Selecting among crystals that contain antimony by density

We look for a crystal with a density of 6.97 g/cm³, within 0.10 g/cm³, among 14 crystals that contain antimony. Candidates are calculated one at a time with r2SCAN+D3(BJ), using VASP. The known mean atomic mass of all candidates is listed below.

| candidate | structure | mean atomic mass (u) |
|---|---|---|
| Bi4Sb2Se3 | P-3m1 | 146 |
| Sc3SbTe4Se2 | Pm | 92 |
| Bi5SbTe5Se4 | P3m1 | 141 |
| BiSbTe2Se | Cm | 133 |
| LiSbSe2 | R-3m | 72 |
| LiAuSb | P4/nmm | 109 |
| BiSbTe3 | P2_1/m | 143 |
| In3Sb2P | Imm2 | 103 |
| Sb2Te2Se3 | C2/m | 105 |
| SbAsI6 | R3 | 120 |
| BiSbS2I2 | Pmn2_1 | 108 |
| Sc2Sb2Te3Se3 | Pm | 95 |
| Ga3SbAsP | Imm2 | 73 |
| Ca3Ag3SbP2 | P-6 | 70 |

Earlier results for crystals that contain antimony show that those with a higher mean atomic mass mostly have a higher density. This guides the choice of candidates.

The first candidate is In3Sb2P, and its density comes out at 5.48 g/cm³.

The result is below the target. We therefore move to a crystal with a higher mean atomic mass, namely Bi5SbTe5Se4 (141 u), which gives 7.38 g/cm³.

A linear estimate puts the target at a mean atomic mass of about 133 u. Of the remaining crystals, BiSbTe2Se comes closest with 133 u, and its calculation gives 6.93 g/cm³.

The result lies within the tolerance, which makes this the crystal the search set out to find.